### Screening single layers that contain oxygen for a given maximum atomic spin moment

We search 9 single layers that contain oxygen for a maximum atomic spin moment of 2.393 μB, within 0.040 μB, calculating one candidate after another with PBEsol as implemented in Quantum ESPRESSO. From earlier calculations, we have the following values of mean nearest-neighbour distance for the candidates.

| candidate | mean nearest-neighbour distance (Å) |
|---|---|
| CrIO | 2.1968 |
| TiNiBr2O2 | 2.1270 |
| FeCoO4 | 1.8556 |
| CuSn3O4 | 2.0510 |
| TiMnBr2O2 | 2.1590 |
| V2NiO6 | 1.7184 |
| Cd2FeO6 | 1.9110 |
| TiCoBr2O2 | 2.1236 |
| CrClO | 2.0799 |

Looking at earlier results for single layers that contain oxygen, a larger mean nearest-neighbour distance usually comes with a larger maximum atomic spin moment. The search makes use of this.

1. First up is CuSn3O4, which gives 0.001 μB.
2. That is too low, so we turn to a crystal with a larger mean nearest-neighbour distance: CrIO, whose mean nearest-neighbour distance is 2.1968 Å. It gives 2.401 μB.

That settles it: this is the crystal the search set out to find.